### A search over biaxial strain in the (001) plane for a chosen density of NiCu7Ag2Pt2 (Pmmm)

The aim was to find the biaxial strain in the (001) plane at which the density of NiCu7Ag2Pt2 (Pmmm) reached 11.69 g/cm³, within 0.01 g/cm³. This was done with SevenNet-0 calculations in SevenNet. The calculations were restricted to the settings -3.6, -2.4, -1.2 and 0 %, and no other values were accessible.

The first value obtained, at 0 %, was 11.51 g/cm³. The value so far was too low. Since stretching a crystal usually lowers its density, the next run used -1.2 %, which gave 11.60 g/cm³. A straight line through the last two runs reached the target at about -2.4 %. The nearest available setting was -2.4 %, which gave 11.69 g/cm³. The result lay within the tolerance of the target, so the search for 11.69 g/cm³ was complete after three runs.

Each run described above appears in the table below, ordered by when it was made.

```
strain (%)  density (g/cm³)
0                     11.51
-1.2                  11.60
-2.4                  11.69
```